### Finding the pressure that gives Na3Sb (Pmm2) the wanted volume per atom

Using VASP 6.6.1 with r2SCAN, I searched for the pressure at which the volume per atom of Na3Sb (Pmm2) comes to 26.3 Å³, within 0.2 Å³. The settings we could run are 0, 1, 2 and 4 GPa. Nothing in between was computed.

Run 1 at 0 GPa comes out at 28.3 Å³.

Pressure lowers the volume per atom. Given that the value is too high, 2 GPa is the sensible next setting, and it gives 25.9 Å³.

The target lies between the results at 0 GPa and 2 GPa, so next is 1 GPa, between them. It gives 26.9 Å³.

Between 1 GPa and 2 GPa there is no other setting, and the target of 26.3 Å³ sits between their results. Neither is within the tolerance. The nearer one is 2 GPa, giving 25.9 Å³. Drawing a straight line between the two gives about 1.6 GPa for the target.